Target: a transverse speed of sound of 2.032 km/s ± 0.030 km/s for Mg3CdTe3Se (Pmm2). Setting varied: share of Te replaced by S. Method: PET-MAD-S 1.6, run in UPET. The accessible settings are limited to 0, 33.3, 66.7 and 100 %.

First run: 100 %, giving 2.498 km/s. The value from the first run, taken at an end of the range, is too high. This leaves the settings on one side only, and 66.7 % comes next, giving 2.257 km/s. Drawing a straight line through the last two results puts the target near 36 %. The run at 33.3 %, the nearest setting, gives 2.037 km/s. This lies within the tolerance of the target, so no further run is needed. Total: three runs.